Finding the biaxial strain in the (001) plane that gives Mg2ScGa3O8 (Cm) a desired in-plane stress

The question here is at which biaxial strain in the (001) plane the in-plane stress of Mg2ScGa3O8 (Cm) reaches -3.161 GPa, within 0.300 GPa. Calculations with MACE-MPA-0+D3(BJ) in MACE are used to answer it. Calculations are available only at the following settings: -1.5, -0.75, +0.75 and +1.5 %.

At -0.75 %, the first run gives -1.525 GPa.
The value so far is too high. Since more stretching needs more tensile stress, the next setting to try is -1.5 %, which gives -3.143 GPa.
With that, the target is met within the tolerance, and the search ends.